We seek, among 9 crystals of four elements, a crystal whose shear modulus equals 73.03 GPa to within 2.00 GPa, calculating the shear modulus of each candidate in turn with MACE 0.3.16 using MACE-MPA-0.

The mean nearest-neighbour distance of each candidate is known from earlier calculations and is listed in the following table.

| candidate | structure | mean nearest-neighbour distance (Å) |
|---|---|---|
| Cd2Ge2Sb3P | C2 | 2.5410 |
| Al6CoNiRu | P3m1 | 2.4474 |
| BaCaTi2O6 | Cmcm | 2.1183 |
| LaY2ScO6 | R3 | 2.1968 |
| TiRu2BiO6 | R3 | 2.0402 |
| TiV2Si2C5 | R3m | 1.9218 |
| CrMoBiSb3 | Pm | 2.7340 |
| CoPt3SiGe3 | Pm | 2.4275 |
| MnFePdPt | Cmmm | 2.6282 |

For crystals of four elements, earlier results show that the mean nearest-neighbour distance and the shear modulus mostly move in opposite directions, with a larger mean nearest-neighbour distance usually coinciding with a lower shear modulus, and the search made use of this. The first calculation, for Cd2Ge2Sb3P, returns 12.67 GPa. Because the last value is too low, TiV2Si2C5 is chosen next for its smaller mean nearest-neighbour distance of 1.9218 Å, yielding 76.27 GPa. Drawing a straight line through the two most recent results places the target at a mean nearest-neighbour distance of roughly 1.9533 Å, which leads to TiRu2BiO6 (2.0402 Å) and a result of 22.19 GPa. In this case the search was unsuccessful. Its guiding rule and the data gathered indicate that the wanted crystal would have a mean nearest-neighbour distance between 1.9218 Å and 2.0402 Å. Because no untested candidate lies within that interval, the search stopped at this point, with TiV2Si2C5's value of 76.27 GPa as the nearest result.